The question is at which biaxial strain in the (0001) plane the mean nearest-neighbour distance of HfMoN2 (P-6m2) reaches 2.1877 Å, within 0.0020 Å. We answer it with PBEsol calculations in the unnamed plane-wave code. Only -2, -1, 0, +1 and +2 % are possible settings for a run here.

Run one, at 0 %: 2.1797 Å. The current value is too low, and stretching a crystal usually moves its atoms apart. So the next run uses +2 %. The result is 2.1976 Å. From the last two runs, a straight line gives about +0.9 %. Closest available is +1 %, which gives 2.1885 Å. That is within the tolerance, so the search stops here.